**Finding the biaxial strain in the (11-20) plane at which SiO2 (P6_222) reaches a set density**

The question is at which biaxial strain in the (11-20) plane the density of SiO2 (P6_222) comes to 2.37 g/cm³, within 0.01 g/cm³. The runs use PBE in GPAW. Runs are possible only at -3, -1.5, 0 and +1.5 %.

At +1.5 %, the first run gives 2.31 g/cm³. Result so far: too low. From physics, stretching a crystal usually lowers its density. The search therefore continues with 0 %, which gives 2.34 g/cm³. The last two runs define a straight line. It meets the target near −1.5 %. The closest setting is −1.5 %, which gives 2.37 g/cm³. The result is close enough to the target. No further run is needed.